Screening crystals of two elements for a target volume per atom

The target is a volume per atom of 23.7 Å³, within 0.8 Å³. There are 10 crystals of two elements to choose from. Each is calculated in turn with BLYP+D3 in VASP 6.6.1.

For each candidate, the known mean atomic mass is shown in the table.

\begin{tabular}{lr}
\hline
candidate & mean atomic mass (u) \\
\hline
TiO2 (I4\_1/amd) & 26.62 \\
SnO2 (rutile) & 50.24 \\
InTe (rock salt) & 121.21 \\
HfO2 (P2\_1/c) & 70.16 \\
Cu2O (Pn-3m) & 47.70 \\
ZrO2 (Pca2\_1) & 41.07 \\
HgS (zinc blende) & 116.33 \\
PbSe (rock salt) & 143.09 \\
TaS2 (CdI2 type) & 81.69 \\
CdO (rock salt) & 64.20 \\
\hline
\end{tabular}

Among crystals of two elements, a higher mean atomic mass mostly goes with a larger volume per atom. This follows from earlier results and guides the search. Cu2O is the first candidate. It gives 13.4 Å³. Too low. A crystal with a higher mean atomic mass is next. HgS has 116.33 u and gives 26.3 Å³. The result is above the target. The next choice is TaS2, with a lower mean atomic mass of 81.69 u. It gives 20.1 Å³. The search is complete, and it found nothing. Following the search rule, the wanted crystal should have a mean atomic mass from 81.69 u to 116.33 u. Not one of the untried candidates lies in this span. Over three runs, the closest value was 26.3 Å³, for HgS.